This search looked among 11 crystals that contain oxygen for one with a band gap of 0.858 eV, within 0.200 eV. Candidates were calculated one after another using PBE in SIESTA.

Earlier calculations had already given the formation energy for every candidate, as shown in the following table.

\begin{tabular}{lrr}
\hline
candidate & structure & formation energy (eV/atom) \\
\hline
CaAgOF & P4/nmm & -2.06 \\
MnFe5O8 & F-43m & -1.41 \\
ScAl2GaO6 & R3 & -2.76 \\
AlGaIn2O6 & P-6m2 & -1.97 \\
Sc2AlInO6 & Cm & -2.92 \\
YAlGa2O6 & R3 & -2.51 \\
MgCdSn4O6 & P3m1 & -1.12 \\
GeSnO4 & P2\_12\_12 & -1.50 \\
Sc3AlO6 & R3 & -3.41 \\
TaNbO5 & P2/m & -2.73 \\
Be3CdO4 & Amm2 & -2.15 \\
\hline
\end{tabular}

Candidates were chosen using a trend seen in earlier results for crystals that contain oxygen, where a higher formation energy mostly came with a smaller band gap. The search began with MnFe5O8, whose band gap came out as 0.000 eV. To raise the value, a lower formation energy was needed. AlGaIn2O6, with a formation energy of −1.97 eV/atom, came next and gave 1.441 eV. A linear estimate from the last two results placed the target near a formation energy of −1.74 eV/atom. The closest remaining candidate was GeSnO4, at −1.50 eV/atom, which gave 0.827 eV. This was the crystal that had been looked for, and the search ended after three runs.